Search among crystals that contain molybdenum for a target elastic constant C12

Among 13 crystals that contain molybdenum, one with an elastic constant C12 of 200 GPa, within 7 GPa, was sought. Each candidate was calculated in turn with LDA in GPAW 26.7.0. Values of the formation energy were available from earlier calculations for all candidates. They are collected in the table below.

| candidate | structure | formation energy (eV/atom) |
|---|---|---|
| NbMo3 | P4/mmm | −0.090 |
| TaMoC2 | P-6m2 | −0.259 |
| WMo | CsCl type | −0.014 |
| CaMoS4 | I4_1/a | −0.988 |
| MoTeSe | P-6m2 | −0.499 |
| TaMoC2 | P-3m1 | −0.131 |
| AgMo3 | Cu3Au type | 0.351 |
| MoSi2 | P6_222 | −0.552 |
| TaRuWMo | F-43m | −0.081 |
| WMoS4 | P-6m2 | −1.076 |
| WMoTe4 | P-6m2 | −0.216 |
| WMoSe4 | P-6m2 | −0.675 |
| TaW2Mo | F-43m | −0.117 |

Among crystals that contain molybdenum, a higher formation energy mostly went with a higher elastic constant C12 in earlier results, and the search made use of this. The search started from TaMoC2 (P-3m1), which gave 159 GPa. Since the value was too low, WMo was calculated next, as its formation energy of −0.014 eV/atom was higher. The result was 199 GPa. This crystal met the target of 200 GPa and was therefore the one sought.